**Selecting from point defects in crystals that contain nitrogen by defect formation energy**

Here we search 13 point defects in crystals that contain nitrogen for a defect formation energy of 9.1 eV within 0.4 eV. We run PET-OMat-S calculations in UPET, one candidate after the other. The following table gives the outward shift of the neighbours for each candidate, as obtained in earlier calculations.

```
candidate,crystal structure,defect,mean outward shift of neighbours (Å)
Ge3N4,P6_3/m,"N vacancy (site 1 of 2), cell of 27 atoms",-0.1
YSc3In2N6,Pmm2,"Sc vacancy (site 1 of 3), cell of 23 atoms",0.2
Sc5InN6,P2/m,"N vacancy (site 1 of 4), cell of 23 atoms",0.0
Ta4CN,P-3m1,"C-on-N antisite, cell of 24 atoms",0.0
SrMg2N2,P-3m1,"Mg vacancy, cell of 29 atoms",0.2
Si5GeN8,Pm,"Si vacancy (site 2 of 5), cell of 27 atoms",0.1
GaIn3AsN3,P3m1,"N vacancy (next to 4 In), cell of 31 atoms",-0.2
AlGaIn2N4,Pm,"Al-on-In antisite (site 2 of 2), cell of 32 atoms",-0.2
ScAl5N6,R3,"Al vacancy (site 2 of 3), cell of 23 atoms",0.3
Mg2SiGeN4,P2_1,"Ge vacancy, cell of 31 atoms",0.2
YScGaInN4,P2/m,"Y vacancy, cell of 31 atoms",0.1
Sc4AlN5,R-3m,"Al-on-Sc antisite (site 1 of 2), cell of 40 atoms",-0.1
AlBN2,R3m,"N vacancy (next to 1 B), cell of 27 atoms",0.3
```

For point defects in crystals that contain nitrogen, earlier results give a useful rule: the outward shift of the neighbours and the defect formation energy mostly rise together, so a larger outward shift of the neighbours points to a higher defect formation energy. We let this guide the search.

We begin with the Y vacancy in YScGaInN4, which gives 7.6 eV.

To bring the result up, we pick a crystal with a larger outward shift of the neighbours, namely the Mg vacancy in SrMg2N2 at 0.2 Å. The calculation gives 3.6 eV.

With the Mg vacancy in SrMg2N2, the result moved away from the target although the outward shift of the neighbours pointed the other way. We take this into account and go on. We fell short, so next comes the Al vacancy in ScAl5N6, whose outward shift of the neighbours of 0.3 Å is larger. Its result is 9.0 eV.

This crystal is the one we were looking for, since its result lies within the tolerance of the target.